## Searching over the pressure for a target volume per atom in Ni3Cu3Sn2 (R-3m)

The task is to find the pressure at which Ni3Cu3Sn2 (R-3m) has a volume per atom of 13.093 Å³, allowing a deviation of 0.040 Å³. To do so, we perform calculations with PBE in VASP 6.6.1. It should be kept in mind that runs are possible at 0, 2.5, 5, 7.5 and 10 GPa and at no other settings.

Our starting point is 0 GPa, which gives 13.752 Å³. The value so far is too high. We know that pressure lowers the volume per atom, so the next setting to try is 5 GPa. It gives 13.296 Å³. If we draw a straight line through the last two runs, it meets the target at roughly 7.2 GPa. We therefore take the nearest available setting, 7.5 GPa, and obtain 13.098 Å³. The result, 13.098 Å³ at 7.5 GPa, is close enough to 13.093 Å³, and the search ends here after three runs.